Which biaxial strain in the (001) plane gives MgPb2SeS2 (Immm) a density of 6.668 g/cm³, within 0.020 g/cm³? Runs with PBE in Quantum ESPRESSO settle the question. Calculations are available only at the following settings: -3.6, -2.4, -1.2 and 0 %.

The search begins at -1.2 %, with a result of 6.556 g/cm³.

The result is too low, and because stretching a crystal usually lowers its density, the next setting is -2.4 %. It yields 6.657 g/cm³.

The value falls inside the tolerance around the target, 6.668 g/cm³, and the search ends.